Target: maximum atomic spin moment of 2.96 μB, within 0.10 μB, among 14 films with (110) faces. Method LDA, program SIESTA, one candidate per run. Values of mean nearest-neighbour distance for the candidates are known from earlier calculations and are given in the following table.

| candidate | crystal structure | film | mean nearest-neighbour distance (Å) |
|---|---|---|---|
| MnFe(110) | CsCl type | 5.9 Å | 2.324 |
| Fe2RhRu(110) | – | 8 Å, Rh at the surface | 2.479 |
| FeNi(110) | – | 9 Å, Fe at the surface | 2.394 |
| Ga6Co4Cu5(110) | – | 10 Å, Co at the surface | 2.316 |
| FeRu(110) | – | 8 Å, Ru at the surface | 2.466 |
| CoNiPd2(110) | Pmmm | 8.5 Å | 2.463 |
| MnNiSb(110) | half-Heusler | 8.2 Å | 2.426 |
| Mg3Ni2O5(110) | – | 7 Å, Ni at the surface | 2.005 |
| AlFeRh2(110) | – | 8 Å, Fe at the surface | 2.497 |
| MnZn2Ni3(110) | – | 12 Å, Mn at the surface | 2.408 |
| CdCoIrSi(110) | P4mm | 4.0 Å | 2.371 |
| MnPtSb(110) | half-Heusler | 4.4 Å | 2.511 |
| Fe2RuOs(110) | – | 8 Å, Os at the surface | 2.497 |
| Mn2Fe3Ni5(110) | – | 9 Å, Mn at the surface | 2.410 |

The selection was guided by earlier results for films with (110) faces, according to which those with a larger mean nearest-neighbour distance mostly have a larger maximum atomic spin moment. The first candidate is CoNiPd2(110). Its maximum atomic spin moment comes out as 1.90 μB. Since the result is too low, MnPtSb(110) follows, its mean nearest-neighbour distance being larger at 2.511 Å. It gives 3.92 μB. To bring the value down, Fe2RhRu(110) is calculated (mean nearest-neighbour distance 2.479 Å, smaller): 2.92 μB. This crystal is the one sought, and the search ends here.